Screening crystals of space group Cm for a target band gap

We look for a crystal among 15 crystals of space group Cm whose band gap is 1.16 eV, to within 0.08 eV. Each candidate is calculated in turn, using r2SCAN in GPAW 26.7.0.

The candidates and their formation energies, known from earlier calculations, are shown in the table below.

```
candidate     formation energy (eV/atom)
Si8GeSn3                           0.235
BiSbTe2Se                         -0.244
Si7Sn3C2                           0.398
GeSn2C                             0.542
Cd5HgS6                           -0.725
CdHg3Te3Se                        -0.324
AlGa2InSbAs3                      -0.398
Pd6Pt2SiGe7                       -0.461
Hf2Sn2SeS7                        -1.093
Sn4TeSe2S5                        -0.429
Si4PbC5                            0.097
Pb6TeSe3S2                        -0.586
ZrHf2Pb3O9                        -2.745
Al3In3AsP5                        -0.539
In5Ag4AuSn2                        0.008
```

Earlier results indicate a rule for crystals of space group Cm. Those with a higher formation energy mostly show a smaller band gap. The search relies on this rule.

First, Si8GeSn3 is calculated. The result is 0.00 eV. Too low, so we move to a lower formation energy. The candidate is Cd5HgS6, at -0.725 eV/atom. The calculation yields 1.19 eV. This crystal fulfils the target of 1.16 eV. The search is complete.